The aim is to find the strain along [010] under uniaxial stress at which the volume per atom of La3Sc (Imm2) reaches 34.107 Å³ within 0.030 Å³. Each run uses r2SCAN in the unnamed code. Only the settings -2.4, -1.2, 0, +1.2 and +2.4 % are available for calculation.

At 0 %, the first run yields 34.376 Å³. The last result was too high. The relevant physical fact is that stretching a crystal usually gives it more volume. Accordingly, -1.2 % was chosen next. This run gave 34.203 Å³. A straight line through the last two runs reaches the target at about -1.9 %. The nearest available setting is -2.4 %, which gives 34.037 Å³. The results for -2.4 % and -1.2 % lie on either side of the target of 34.107 Å³. These two settings are neighbours in the available set. Both results miss the tolerance. The nearer one belongs to -2.4 % and equals 34.037 Å³. The target would be reached at about -1.9 % on a straight line between them.